At which share of Te replaced by Se does the density of CdTe (zinc blende) reach 5.80 g/cm³, within 0.01 g/cm³? We answer this with vdW-DF-cx calculations in SIESTA. We can run the calculation at 0, 25, 50, 75 and 100 %, but not at any other setting.

We start at 50 % and obtain 5.76 g/cm³. The result falls short of the target. To find the direction, we run at 100 % and obtain 5.63 g/cm³. The straight line through the last two results meets the target at roughly 35 %. Running at the nearest setting, 25 %, gives 5.79 g/cm³. That meets the target of 5.80 g/cm³ within the tolerance. The search ends after three runs.

Table of runs to date, in the order performed:

```
share replaced (%)  density (g/cm³)
50                             5.76
100                            5.63
25                             5.79
```